We want to find the biaxial strain in the (100) plane at which Cd2SnO4 (Pbam) has a volume per atom of 12.580 Å³, give or take 0.030 Å³. The runs use PBEsol in the unnamed code. Calculations are possible at -2.4, -1.2, 0, +1.2 and +2.4 %, and at no other settings.

To begin, we calculate at 0 %. The result is 12.640 Å³.
So far the value is too high, and stretching a crystal usually gives it more volume. That points to -2.4 % as the next setting, and it gives 12.303 Å³.
With the target bracketed by -2.4 % and 0 %, we pick -1.2 % from the range between them and obtain 12.471 Å³.
Between -1.2 % and 0 %, two adjacent settings, the result crosses 12.580 Å³, but neither lands within the tolerance. The nearest result is 12.640 Å³, from 0 %. Interpolating linearly between them gives an estimate of about -0.4 %.